This section determines the biaxial strain in the (0001) plane that brings the strain normal to the plane of Ti4AlInC2 (P-6m2) to 1.463 %, to within 0.100 %, using PBEsol as implemented in VASP 6.6.1. Calculations are available only at the settings -3, -1.5, +1.5 and +3 %.

A first calculation at +3 % gives a value of -1.321 %.
The value so far is too low. Since a crystal that is stretched in a plane usually gets thinner across it, the next run used +1.5 %, which gave -0.670 %.
A linear estimate from the last two results places the target near -3.4 %. The closest setting that can be used is -3 %, and it yields 1.434 %.
The result falls within the tolerance, which ends the search after three runs.